Goal: a mean nearest-neighbour distance of 1.838 Å for Sc2ZnSiO6 (I4/m), within 0.001 Å, by tuning the pressure. Calculations: PET-MAD-S 1.6 in UPET 0.3.1. The settings open to me are 0, 2, 4 and 8 GPa, and nothing else.

At 0 GPa the result is 1.852 Å.
Result is too high. From physics, pressure usually brings the atoms closer together. Next I ran 4 GPa, and it gave 1.845 Å.
A straight line through the last two runs reaches the target at about 8.0 GPa. The nearest setting available is 8 GPa, which gives 1.838 Å.
This is within tolerance, so the search ends after three runs.

For the record, these are all the runs in the order they were made.

```
pressure (GPa)  mean nearest-neighbour distance (Å)
0                                             1.852
4                                             1.845
8                                             1.838
```